# Finding the share of S replaced by Cl at which WMoS4 (P-6m2) reaches a target distance to the site's neighbours

Which share of S replaced by Cl gives WMoS4 (P-6m2) a distance to the site's neighbours of 2.41 Å, within 0.01 Å? Runs with rev-vdW-DF2 in VASP are carried out until this is settled. Only the settings 0, 2.78, 6.25 and 25 % can be used in the calculations.

The first run, at 6.25 %, gives 2.53 Å.

The value is above the target, and one run alone does not indicate the direction of change. A second run at 2.78 % gives 2.50 Å.

The direction is correct, yet the step was too small. We proceed to 0 % and obtain 2.41 Å.

With this value the target of 2.41 Å is met within the tolerance, and the search is finished.